Adjusting isotropic strain to bring SnO (P4/nmm) to a target pressure

I search for the isotropic strain that gives SnO (P4/nmm) a pressure of 5.0 GPa (tolerance 0.2 GPa), calculating with PBE+D3(BJ) in the unnamed plane-wave code. The settings available to me are -3, -2.4, -1.8, -1.2 and -0.6 %, and no others.

The first setting I try is -1.2 %. Result: 1.9 GPa. The value so far is too low. Since compressing the lattice raises the pressure, I moved to -2.4 %, which gives 3.9 GPa. Drawing a straight line through the last two results, I expect the target near -3.06 %. I run the closest setting, -3 %, and get 5.1 GPa. That is within the tolerance, so I stop here after three runs.

Table of all runs so far, in the order made:

| strain (%) | pressure (GPa) |
|---|---|
| -1.2 | 1.9 |
| -2.4 | 3.9 |
| -3 | 5.1 |